# Which of the crystals that contain oxygen has the required band gap

Exercise: which of 12 crystals that contain oxygen has a band gap of 2.63 eV, within 0.10 eV? The band gap is calculated one candidate at a time with r2SCAN in the unnamed code. For each candidate, the formation energy from earlier calculations is:

```
candidate  structure  formation energy (eV/atom)
GaInO3      P6_3/mmc                       -1.97
SrCaSn2O6      I-42m                       -2.45
LiOsSi2O6      Fm-3m                       -0.67
KLaTi2O6        Pmm2                       -3.35
Ga2SiGeO7         Cm                       -2.21
KScCuO3         Imm2                       -1.95
TaCrO4        I4_1md                       -2.83
NbAsO4           P-1                       -2.20
Li2YInO4       I-4m2                       -2.53
Zr2TiGeO8        I-4                       -3.17
TaTeO           Cmmm                       -1.26
SrTiO3      P6_3/mmc                       -3.41
```

The choice is guided by a trend seen in earlier results for crystals that contain oxygen: a higher formation energy mostly comes with a smaller band gap.

A first calculation, for Zr2TiGeO8, yields a band gap of 3.65 eV.

This result is too high. A crystal with a higher formation energy is tried next. That is Li2YInO4, with a formation energy of -2.53 eV/atom. It gives 3.24 eV.

A linear estimate based on the last two runs points to a formation energy of about -1.58 eV/atom. TaTeO, at -1.26 eV/atom, is the nearest remaining choice and gives 0.00 eV.

Drawing a straight line through the last two points gives a target formation energy of about -2.29 eV/atom. The candidate closest to this is Ga2SiGeO7, with -2.21 eV/atom. It yields 3.57 eV.

The result exceeds the target. We therefore choose KScCuO3, whose formation energy is higher (-1.95 eV/atom), and obtain 0.00 eV.

The line through the two most recent results reaches the target near a formation energy of -2.14 eV/atom. We take NbAsO4 (-2.20 eV/atom) and obtain 2.61 eV.

The search therefore ends with this crystal.